Selecting crystals with the Heusler structure by minimum optical phonon frequency

Which of 9 crystals with the Heusler structure has a minimum optical phonon frequency of 125.35 cm⁻¹, within 6.00 cm⁻¹? The minimum optical phonon frequency is calculated with PBEsol in VASP 6.6.1, one candidate at a time.

Earlier calculations give the bulk modulus of each candidate, listed below.

```
candidate  bulk modulus (GPa)
VAlFe2                  239.6
HfGaNi2                 179.6
Cs2HgSe                  16.4
LiAl2Ru                 131.5
Zn2RhRu                 204.1
Ac2ZnSn                  49.3
LiIn2Pd                  82.3
LiIn2Ir                 118.6
HfAlNi2                 174.8
```

Earlier results for crystals with the Heusler structure show that those with a higher bulk modulus mostly have a higher minimum optical phonon frequency. This trend guides the choice of candidates, and it applies only to crystals with the Heusler structure. A first calculation for Ac2ZnSn yields 85.91 cm⁻¹. The next candidate, LiIn2Pd, has a higher bulk modulus of 82.3 GPa and gives 124.10 cm⁻¹. With this result the crystal meets the target of 125.35 cm⁻¹, after two runs in all.